Which of 9 crystals that contain aluminium has a shear modulus of 35.47 GPa, within 2.00 GPa? The shear modulus is calculated for one candidate at a time. The calculations use PET-OMat-S in UPET.

Earlier calculations give the volume per atom of each candidate. The table lists them.

| candidate | structure | volume per atom (Å³) |
|---|---|---|
| Sc2AlN3 | Imm2 | 13.2 |
| Al4Ga4SbN7 | Cm | 12.9 |
| MnAlCo2 | P4/mmm | 11.5 |
| YAlN2 | R-3m | 11.5 |
| BaAlAg2 | R-3m | 27.4 |
| Al2Ga3InAs5P | Cm | 24.1 |
| AlBiO3 | R3c | 11.4 |
| AlGa3SbAs3 | R3m | 25.3 |
| Al2Ga2SbAsP2 | P-4 | 23.6 |

For crystals that contain aluminium, earlier results link two properties. When the volume per atom is larger, the shear modulus is mostly lower. The search follows this trend.

1. The first candidate is Al4Ga4SbN7. Its shear modulus comes out at 70.40 GPa.
2. The result is above the target. A crystal with a larger volume per atom is needed. Al2Ga2SbAsP2 has a volume per atom of 23.6 Å³, and it gives 39.80 GPa.
3. Use a straight line through the two latest results. It suggests a volume per atom of about 25.1 Å³. The nearest candidate left is AlGa3SbAs3, at 25.3 Å³. It gives 35.94 GPa.

That is close enough to 35.47 GPa. So this crystal is the answer. It took three runs.